At which biaxial strain in the (001) plane does the density of ZrHfN2 (P4/mmm) reach 10.38 g/cm³, within 0.02 g/cm³? PET-MAD-S 1.6 calculations in UPET answer this. Calculations are available only at the following settings: -0.8, 0, +0.8 and +1.6 %.

At -0.8 %, the first run yields 10.54 g/cm³. It is known that stretching a crystal usually lowers its density. As the value is too high, the search moves to +0.8 % and obtains 10.25 g/cm³. A straight line through the last two runs reaches the target at about +0.08 %. The nearest available setting, 0 %, gives 10.39 g/cm³. The target of 10.38 g/cm³ is thus met within the tolerance, and the search stops here.